The task is to find the biaxial strain in the (010) plane at which Ti4CN3 (C2/m) has an in-plane stress of -9.368 GPa, to within 0.800 GPa. The in-plane stress is calculated with GFN1-xTB in tblite. We are restricted to runs at -2, -1, +1 and +2 %.

The search begins with a run at -1 %, which gives -4.322 GPa.

It is known that more stretching needs more tensile stress. Since the value so far is too high, this points the search toward -2 %, and that setting gives -8.808 GPa. Since this value lies within the tolerance, no further run is needed.